The task is to find, among 9 crystals of space group P2 that contain oxygen, a crystal whose density is 6.36 g/cm³ to within 0.20 g/cm³. Each candidate is calculated separately using SevenNet with SevenNet-l3i5+D3(BJ). The following table lists the known mean atomic mass for each candidate.

| candidate | mean atomic mass (u) |
|---|---|
| LuScTaNbO8 | 52 |
| ZrSn3O8 | 48 |
| ZrHfTiSnO8 | 47 |
| TiSiO4 | 23 |
| HfSiO4 | 45 |
| ZrSiO4 | 31 |
| SnSiO4 | 35 |
| LaScTa2O8 | 56 |
| YScTa2O8 | 52 |

I used a trend from earlier results for crystals of space group P2 that contain oxygen. Those with a higher mean atomic mass mostly also have a higher density.

1. Starting with ZrSiO4, I get 3.25 g/cm³ for the density.
2. The value is below the target. I therefore chose YScTa2O8, with its higher mean atomic mass of 52 u, and got 7.01 g/cm³.
3. A straight line through the last two results puts the target at a mean atomic mass of about 48 u. Of the remaining candidates, ZrSn3O8 comes nearest (48 u), and it gives 6.46 g/cm³.

This is the crystal I was looking for, so the search ends after three runs.